The density of Ti2N (rutile) should reach 5.15 g/cm³ within 0.01 g/cm³. The biaxial strain in the (110) plane is varied to find the point. Method: r2SCAN-L, program: VASP. The available settings are -3, -2, -1 and 0 %. No others can be run.

First setting -1 %. The value comes out as 5.00 g/cm³. The value so far is too low. It is known that stretching a crystal usually lowers its density. So the next setting is -3 %. It gives 5.15 g/cm³. The value is within the tolerance. The target was 5.15 g/cm³. Runs made: two runs.